The formation energy of crystals that contain indium: finding a match to a target

The target is a formation energy of -0.83 eV/atom, within 0.07 eV/atom, among 15 crystals that contain indium. Each candidate is calculated separately with PBE in VASP.

The table lists the volume per atom of each candidate from earlier calculations.

| candidate | volume per atom (Å³) |
|---|---|
| MgAlIn3CdS8 (R3m) | 22.46 |
| In3Sb (Pmm2) | 28.02 |
| V4InC3 (P6_3/mmc) | 11.14 |
| In2Au2SbAs2P (Pmm2) | 27.18 |
| Ga4In4As3P5 (P1) | 24.63 |
| LiIn2Pt (Heusler) | 18.13 |
| Al3Ga2InN6 (Cm) | 11.84 |
| LiMg2In2Pd3 (P-4m2) | 17.24 |
| GaInO3 (R3) | 11.62 |
| Dy4ErMn6In18 (I-4) | 24.17 |
| KIn9Co2 (P6/mmm) | 24.37 |
| GaInO3 (R32) | 11.65 |
| In7FeIr2 (Fmm2) | 21.57 |
| Zn2Ga3InO8 (Cm) | 11.64 |
| SrInN (P4_2/mmc) | 22.71 |

In earlier results for crystals that contain indium, volume per atom and formation energy mostly rise together, a larger volume per atom coming with a higher formation energy. The next candidate is chosen accordingly.

The search starts with Ga4In4As3P5: -0.29 eV/atom.

This is more than the target, which points toward a smaller volume per atom. LiIn2Pt, with 18.13 Å³, gives -0.50 eV/atom.

This is above the target. A candidate with a smaller volume per atom should help, and LiMg2In2Pd3 has one, at 17.24 Å³. Its result is -0.59 eV/atom.

The value is too high, so Al3Ga2InN6 is tried next for its smaller volume per atom of 11.84 Å³. It gives -0.80 eV/atom.

That meets the target of -0.83 eV/atom, and the search stops after four runs.